Finding the pressure that gives PbS (rock salt) a target band gap

You vary the pressure for PbS (rock salt) until its band gap comes to 0.34 eV within 0.04 eV. The calculations run in GPAW with r2SCAN. You can run the calculation only at 0, 1.5, 3 and 6 GPa.

The first run, at 0 GPa, gives 0.63 eV. The first value is too high, and the setting behind it already lies at the edge of the range. The remaining candidates all lie on one side, and 1.5 GPa comes next. It yields 0.54 eV. A straight line through the two latest points meets the target at roughly 4.8 GPa. At 6 GPa, the nearest setting, the result is 0.27 eV. Between 1.5 GPa and 6 GPa the value crosses the target, so 3 GPa comes next. It gives 0.45 eV. None of the available settings works. The results for 3 GPa and 6 GPa enclose the target of 0.34 eV, and both lie outside the tolerance. Of the two, 6 GPa comes closest with 0.27 eV. A linear estimate places the target at about 4.8 GPa.